Which strain along [001] under uniaxial stress gives Fe2NiRu (P4/mmm) the wanted Fermi velocity

We search for the strain along [001] under uniaxial stress that brings the Fermi velocity of Fe2NiRu (P4/mmm) to 2.01 ×10⁵ m/s, allowing 0.01 ×10⁵ m/s, using PBEsol in VASP 6.6.1. Runs are possible only at 0, +1, +2 and +3 %, so the answer is limited to these settings.

The search begins at 0 %, which gives 2.29 ×10⁵ m/s. Run one was made at the edge of the available settings. Its value was too high, which leaves settings on one side only. Setting +1 % comes next and gives 2.20 ×10⁵ m/s. A linear estimate from the last two runs puts the target near +3.1 %. We run at +3 %, the closest available setting, and obtain 2.01 ×10⁵ m/s. Three runs were needed. The final run at +3 % gives 2.01 ×10⁵ m/s, which meets the target.